Target: a transverse speed of sound of 2.08 km/s, within 0.05 km/s. Candidates: 9 crystals that contain aluminium. Each is calculated in turn with SevenNet-0 in SevenNet. Known values of the volume per atom from earlier calculations are listed for all candidates.

| candidate | structure | volume per atom (Å³) |
|---|---|---|
| Al5Ag2 | R-3m | 16.901 |
| Al2NiPt | I4/mmm | 13.425 |
| TiAl3 | Cu3Au type | 15.753 |
| AlCuAg | P3m1 | 15.193 |
| AlGa2Cu3O6 | C2/m | 10.972 |
| TaAlPb2O6 | Fm-3m | 12.414 |
| LaScAlBiO6 | R3 | 13.392 |
| AlInSbAs | P3m1 | 29.911 |
| Al3CoRh2 | P-3m1 | 13.021 |

For crystals that contain aluminium, earlier results link the volume per atom to the transverse speed of sound. A larger volume per atom mostly means a lower transverse speed of sound. Candidates are chosen accordingly.

LaScAlBiO6 is calculated first. It gives 2.64 km/s. Too high. The next pick is Al5Ag2, whose volume per atom is larger, at 16.901 Å³. It gives 2.07 km/s. This crystal matches the target of 2.08 km/s. The search is complete after two runs.